### Selecting a crystal with a target ionisation energy from films with (110) faces

We searched 8 films with (110) faces for a crystal whose ionisation energy equals 8.1 eV to within 0.2 eV, calculating one candidate at a time with HSE06 in VASP. The geometries used here were taken from earlier relaxations with r2SCAN. The band gap of each candidate, known from earlier calculations, is listed below.

```
candidate    crystal structure    film  band gap (eV)
GeO2(110)               rutile  15.6 Å            3.4
K2O(110)          antifluorite   6.7 Å            1.9
CuBr(110)          zinc blende   8.1 Å            2.9
PbSe(110)            rock salt  13.2 Å            1.5
NbN(110)                I4_1md   6.1 Å            0.7
TiRhAs(110)       half-Heusler   4.1 Å            1.0
CuI(110)           zinc blende  10.5 Å            2.9
ThSiO4(110)           I4_1/amd  10.1 Å            5.8
```

The choice was guided by earlier results for films with (110) faces, in which a larger band gap mostly went with a higher ionisation energy.

A first calculation for K2O(110) yielded an ionisation energy of 3.3 eV. The value was below the target. A crystal with a larger band gap, ThSiO4(110) at 5.8 eV, was calculated next and yielded 8.1 eV. With this result, the crystal that was looked for had been found.